Finding the pressure that gives AlGa6InSb8 (F-43m) a desired change in volume per atom

Suppose we need the change in volume per atom of AlGa6InSb8 (F-43m) to be -0.94 %, within 0.10 %. Calculations with r2SCAN in VASP tell us which pressure achieves this. Calculations are available only at the following settings: 0.5, 1, 1.5 and 2 GPa.

Starting at 1 GPa, the result is -1.80 %. This is too low, and from one run alone we cannot tell which way to go. A second run at 2 GPa gives -3.46 %. The last two runs, joined by a straight line, suggest about 0.48 GPa. We therefore try 0.5 GPa, the nearest available setting, which gives -0.93 %. The result lies within the tolerance of the target value, so no further runs are needed.